Which strain along [100] under uniaxial stress gives La2Mn2Se2O3 (I4/mmm) the band gap we want?

Calculations with LDA, run in CP2K 2026.2, are used here to find the strain along [100] under uniaxial stress that brings the band gap of La2Mn2Se2O3 (I4/mmm) to 0.442 eV within 0.006 eV. These values rest on structures that had already been relaxed with a different method, r2SCAN. The calculations can only be run at a fixed set of settings: -3, -2, -1 and 0 %.

Starting at 0 %, the calculation gives 0.527 eV. With the first run at a limit of the range and its value too high, the remaining candidates all lie on one side. Trying -1 % next gives 0.486 eV. A linear estimate puts the target at about -2.1 %. With -2 % as the closest available setting, the calculation returns 0.440 eV. This lands close enough to the target of 0.442 eV, and the search stops there.

For reference, the following table collects each run from the account above, in the order it was done.

| strain (%) | band gap (eV) |
|---|---|
| 0 | 0.527 |
| -1 | 0.486 |
| -2 | 0.440 |